Goal: find the biaxial strain in the (10-10) plane that gives BaZnCO3F2 (P6_3/m) a band gap of 4.840 eV, to within 0.020 eV. Method: PBEsol in VASP 6.6.1. The setting is limited to a fixed set. It can take -3, -1.5, 0, +1.5 and +3 %, and nothing in between.

The first run is at 0 %. It gives 4.968 eV. The result lies above the target. To see which way to move, we run at +1.5 %. The value there is 4.830 eV. This meets the target of 4.840 eV. The search took two runs. Between the runs, an interpolation puts exactly 4.840 eV at about +1.39 %.